The question here is at which biaxial strain in the (110) plane the minimum direct gap of ZrTiPb2O6 (P4mm) comes to 2.17 eV, to within 0.01 eV. Calculations with PBEsol in Quantum ESPRESSO 7.5 are used to find it. Only the following settings can be computed: -1.2, 0, +1.2 and +2.4 %.

We begin at 0 %, which gives 2.07 eV. That lies below the target. To see which direction helps, we add a run at +1.2 %, and obtain 2.14 eV. The last step went the right way but not far enough, so we go further, to +2.4 %. This gives 2.17 eV. Since this falls within the tolerance, the search ends after three runs.